Longitudinal speed of sound among crystals that contain iron

The task is to find, among 13 crystals that contain iron, one with a longitudinal speed of sound of 5.73 km/s, within 0.10 km/s. Candidates are calculated one by one with PET-OMat-S in UPET.

The table gives the mean atomic mass, known for all candidates.

\begin{tabular}{lr}
\hline
candidate & mean atomic mass (u) \\
\hline
FeNiO2 (Fd-3m) & 36.6 \\
Sc2AlFeO6 (R-3) & 26.9 \\
Sr2FeOsO6 (Fm-3m) & 51.7 \\
Ga2FeO4 (spinel) & 37.0 \\
Fe2Ni2PdPt3 (Pmm2) & 115.1 \\
Al3GaFeNi3 (P4mm) & 47.8 \\
GdMgFe4 (F-43m) & 67.5 \\
MnFe3Ni3Pd (P4mm) & 63.1 \\
Sc2Fe17C3 (R-3m) & 48.9 \\
FeCo3Pt2 (P3m1) & 103.8 \\
MnFe4Ni8PdPt2 (Fmm2) & 77.8 \\
TlFeAg2S4 (I-4) & 75.5 \\
Fe7Ni2W (Amm2) & 69.2 \\
\hline
\end{tabular}

In crystals that contain iron, the longitudinal speed of sound is mostly lower where the mean atomic mass is higher. Earlier results show this, and we use it to choose.

The first candidate is Al3GaFeNi3. Its longitudinal speed of sound comes out at 6.18 km/s.

Since the result is too high, the next candidate has a higher mean atomic mass. This is Sr2FeOsO6, with 51.7 u. Its result: 6.04 km/s.

The last result is too high. So a crystal with a higher mean atomic mass is next: MnFe3Ni3Pd, with 63.1 u. It gives 5.66 km/s.

This crystal matches the target 5.73 km/s. The search stops after three runs.